We want the thickness of a film with (110) faces at which the minimum direct gap of HgTe (zinc blende) comes to 0.811 eV, give or take 0.020 eV, and we are finding it with PBE in GPAW. For the geometry, we relied on structures relaxed earlier with PBEsol. We can carry out the calculations at 6.9, 9.2, 11.5 and 13.8 Å, and at no other settings.

We started at 11.5 Å and got 0.466 eV.

That is too low, and one run doesn't tell us which way to go, so we tried 13.8 Å next. It gives 0.364 eV.

That step went the wrong way, so we crossed to the other side, at 9.2 Å. It gives 0.693 eV.

Since the last step was in the right direction but too short, we pushed on to 6.9 Å, which gives 0.807 eV.

We are now within the tolerance of the target, so no further runs are needed. In total the search took four runs.